Crystals of space group Im-3m screened for a target density

From a set of 10 crystals of space group Im-3m, a crystal with a density of 7.6 g/cm³ (tolerance 0.5 g/cm³) is sought. The calculations are carried out with r2SCAN in the unnamed code, for one candidate at a time.

The table below gives the known mean atomic mass for every candidate.

```
candidate  mean atomic mass (u)
InSb7                     120.9
Ca4LiB3N6                  20.3
AlGa3Co4                   59.0
Au7W                      195.3
Mn3AlIr4                  120.1
K3W4O12                    55.0
WMo3O12                    41.5
FeAu7                     179.3
Sc4Al3Ru                   45.2
Ta4Al3Ru                  113.2
```

For crystals of space group Im-3m, previous results show a tendency for the density to be higher where the mean atomic mass is higher. This is used to guide the search.

For the first candidate, Sc4Al3Ru, the calculation yields 4.1 g/cm³.

With the value too low, AlGa3Co4 is chosen next for its higher mean atomic mass of 59.0 u. The calculation returns 8.6 g/cm³.

From the last two results, a linear estimate suggests a mean atomic mass of about 55.9 u. The nearest candidate still available is K3W4O12, with a mean atomic mass of 55.0 u. It returns 7.4 g/cm³.

With this result inside the tolerance, the crystal sought has been found after three runs.